In this protocol the pressure is varied until the lattice parameter b of Hf2TiO6 (Immm), calculated with PBEsol in the unnamed plane-wave code, matches 4.9388 Å within 0.0020 Å. Only the settings 0, 2, 4 and 8 GPa are admissible in the runs, which means that the search proceeds over these values alone.

The search opens with a run at 0 GPa, which gives 4.9619 Å. As the current result is too high and pressure usually shortens the lattice parameters, the search continues on the side this indicates, with 4 GPa. That run gives 4.9380 Å. Since this falls inside the tolerance, the search ends, after two runs in total. From interpolation between the runs, a value of exactly 4.9388 Å corresponds to a setting of about 3.87 GPa.